### Data for crystals that contain aluminium: locating a given longitudinal speed of sound

The aim is to find which of 11 crystals that contain aluminium has a longitudinal speed of sound of 5.9 km/s, to within 0.2 km/s. The longitudinal speed of sound is calculated with SevenNet-l3i5+D3(BJ) in SevenNet, one candidate at a time.

Earlier calculations provide the mean nearest-neighbour distance of every candidate, as listed in the following table.

```
candidate	mean nearest-neighbour distance (Å)
GaAlAs2 (P3m1)	2.4531
ScAlGa2S6 (R3)	2.3969
Al5GaIn2Sb4As4 (P1)	2.5332
GaAlP2 (P3m1)	2.3550
Al3InO6 (Cm)	1.8267
ScAl2InO6 (R3)	1.9281
AlInCu2Te4 (I-4)	2.5994
Sc3AlInN5 (Cm)	2.1607
ScAl2GaO6 (P-3m1)	1.9096
Zn2AlAgS2O2 (Fmm2)	2.0449
Ba2TaAlO6 (P4/mmm)	2.1433
```

In earlier results for crystals that contain aluminium, a lower longitudinal speed of sound was mostly found where the mean nearest-neighbour distance was larger. This relation, limited to crystals that contain aluminium, is used to select candidates.

For ScAl2InO6, the first candidate, the longitudinal speed of sound comes out at 7.8 km/s.

The value is too high. A crystal with a larger mean nearest-neighbour distance is taken next, Sc3AlInN5 (2.1607 Å), and gives 8.4 km/s.

The result for Sc3AlInN5 moved away from the target, against the rule of thumb, so mean nearest-neighbour distance is not all that counts. The search continues. Since the result exceeds the target, Al5GaIn2Sb4As4 is chosen next for its larger mean nearest-neighbour distance of 2.5332 Å. Its value is 4.0 km/s.

A linear estimate from the last two results places the target at a mean nearest-neighbour distance of about 2.3723 Å. The nearest remaining candidate is GaAlP2, at 2.3550 Å, which yields 6.6 km/s.

A straight line through the last two results puts the target at a mean nearest-neighbour distance of about 2.4030 Å. Of the candidates left, ScAlGa2S6 comes closest (2.3969 Å), and it gives 6.0 km/s.

The search therefore ends here, after five runs, with this crystal as the answer.